Calculations with SCAN in VASP are used to search 12 crystals of three elements for one whose minimum direct gap comes to 6.4 eV, allowing a deviation of 0.1 eV, with one candidate calculated at a time. Before these calculations were carried out, the crystal structures had been relaxed with a different method, PBE.

Already known for each candidate is the mean atomic mass, which the following table lists.

```
candidate,structure,mean atomic mass (u)
BaTiO3,R3m,46.6
AlH3O3,P2_12_12_1,11.1
HfSnS4,Pc,70.9
TaSbO5,Cmmm,54.7
K2SeBr6,Fm-3m,70.7
In5AsP4,Imm2,77.3
ZnSnO3,R3c,46.4
GaInN2,R3m,53.1
MgZnO2,Pmmn,30.4
InAlSb2,R3m,96.3
ScAlN2,P3m1,25.0
SrSnS3,R3m,60.5
```

For crystals of three elements, earlier results indicate that a higher mean atomic mass mostly comes with a smaller minimum direct gap. This relation is used to direct the search.

The first crystal calculated is SrSnS3, which gives 0.6 eV.

Since this is too low, a crystal with a lower mean atomic mass is taken next: AlH3O3, with a mean atomic mass of 11.1 u, which gives 6.4 eV.

With this result, the crystal in question is identified as the one that was sought, after two runs in total.